Among 14 crystals that contain phosphorus, one is sought whose effective electron mass equals 0.13 mₑ within 0.02 mₑ. The candidates are calculated one after the other with PBEsol in VASP.

The values of minimum direct gap from earlier calculations are collected in the following table.

```
candidate       structure  minimum direct gap (eV)
SnPI                   Cm                    0.517
Ga5As2P3               C2                    1.245
Al2GaSb2P              Cm                    0.827
Al7As6P               R3m                    1.931
Ga3In2As3P2            Cm                    0.392
B4PN3               P-43m                    1.516
HfGeSn2P4              Cm                    0.672
Si2Bi3PO14             P1                    0.680
YAlAsP                R3m                    1.601
SrLi2MgAsPO8           P3                    4.369
Al2In2SbP3           Cmm2                    0.357
Li14P2N6O3            P-3                    3.958
Al5In3Sb4As2P2         Cm                    0.455
Al4Ga4AsP7           P3m1                    1.185
```

Since earlier results for crystals that contain phosphorus show that a larger minimum direct gap mostly accompanies a larger effective electron mass, this relation serves as a guide in choosing among the candidates.

1. The search begins with Al7As6P. Its effective electron mass is calculated to be 0.32 mₑ.
2. Since the value is too high, a candidate with a smaller minimum direct gap is chosen, namely Al2GaSb2P (0.827 eV). The calculation gives 0.23 mₑ.
3. The result lies above the target. The next choice is therefore Al2In2SbP3, whose minimum direct gap of 0.357 eV is smaller. Its result is 0.14 mₑ.

This crystal is therefore the one sought, and the search ends.